This record asks which of 12 crystals of three elements has a reflectance at 589 nm of 20.20 %, to within 2.00 %. The reflectance at 589 nm is calculated for one candidate at a time with PBEsol in VASP. The table below lists the band gap of each candidate, taken from earlier calculations.

| candidate | structure | band gap (eV) |
|---|---|---|
| CoNi6Sn | P4/mmm | 0.0 |
| Mg4Se3O | Pm-3m | 1.5 |
| GdGaO3 | cubic perovskite | 1.7 |
| Mg5ZnO6 | P-6m2 | 2.6 |
| Mg2HgAs2 | P3m1 | 0.0 |
| Li3TaO4 | I-43m | 4.4 |
| TiSnF6 | Fm-3m | 2.5 |
| NbTlF8 | Amm2 | 1.7 |
| TlCuS2 | P-4m2 | 0.0 |
| ZrGeO3 | cubic perovskite | 1.4 |
| InCuSe2 | P-4m2 | 0.0 |
| NdGaO3 | cubic perovskite | 0.0 |

Earlier results for crystals of three elements show that those with a larger band gap mostly have a lower reflectance at 589 nm, and this guided the choice of candidates. A first calculation for NbTlF8 returns 10.05 %. To bring the value up, a candidate with a smaller band gap is needed. ZrGeO3, whose band gap is 1.4 eV, gives 30.85 %. To bring the value down, a candidate with a larger band gap is needed. Mg4Se3O, whose band gap is 1.5 eV, gives 21.55 %. The result lies within the tolerance, which makes this the crystal being looked for.